I search for the shear strain between [010] and [100] at which the band gap of Si3Sn (Pmn2_1) comes to 0.351 eV, accepting a deviation of 0.008 eV. Each run is an r2SCAN calculation in GPAW. Runs are only possible at 0, +1.8, +3.6 and +5.4 %.

My first calculation is at 0 %, and the result is 0.390 eV. Starting from the extreme setting gave a value that is too high, so I move inward to +3.6 %. The result is 0.347 eV. This is within the tolerance, so the search ends here after two runs. If I interpolate between the runs, the value 0.351 eV falls at about +3.27 %.